Finding a crystal with a chosen defect formation energy among point defects in crystals that contain nitrogen

Among 12 point defects in crystals that contain nitrogen, one with a defect formation energy of 9.28 eV is wanted, to within 0.50 eV. The defect formation energy is obtained for each candidate in turn with PBEsol, using VASP 6.6.1. Previous calculations give the outward shift of the neighbours for each of the candidates. These values are set out in the table that follows.

| candidate | crystal structure | defect | mean outward shift of neighbours (Å) |
|---|---|---|---|
| YSc5N6 | P2/m | N vacancy (site 3 of 4), cell of 23 atoms | 0.06 |
| GaAlN2 | P3m1 | N vacancy (site 4 of 6), cell of 47 atoms | -0.07 |
| Sc2InN3 | Immm | Sc-on-In antisite, +2.4% biaxial strain in the (001) plane, cell of 30 atoms | -0.06 |
| Sc3GaIn3N7 | R3m | N vacancy (site 2 of 7), cell of 41 atoms | 0.08 |
| Ge2SiN4 | P2_1/m | Ge vacancy (site 1 of 2), cell of 27 atoms | 0.07 |
| Nb3CN2 | P-6m2 | Nb vacancy (next to 3 C and 3 N), cell of 23 atoms | 0.11 |
| WMo3N4 | P-3m1 | W vacancy, cell of 31 atoms | 0.00 |
| ScInN2 | P4/nmm | Sc vacancy, cell of 31 atoms | 0.15 |
| Ti2TaWN2 | P4mm | N vacancy (next to 4 Ta, 1 Ti and 1 W), cell of 23 atoms | -0.09 |
| HfTi2N3 | I4/mmm | N vacancy (next to 4 Hf and 2 Ti), cell of 29 atoms | 0.03 |
| HfTiN2 | P-6m2 | Ti-on-Hf antisite, cell of 36 atoms | -0.03 |
| Sc4In3N7 | R3m | Sc-on-In antisite (site 3 of 3), cell of 42 atoms | -0.04 |

For point defects in crystals that contain nitrogen, previous results indicate that the outward shift of the neighbours and the defect formation energy tend to rise together, a larger outward shift of the neighbours mostly accompanying a higher defect formation energy. The next candidate is chosen with this in mind. The first candidate is the Nb vacancy in Nb3CN2, with a defect formation energy of 4.49 eV. That falls short, so the next candidate is the Sc vacancy in ScInN2, with a larger outward shift of the neighbours of 0.15 Å. The calculation gives 9.08 eV. The crystal sought has therefore been found, after two runs.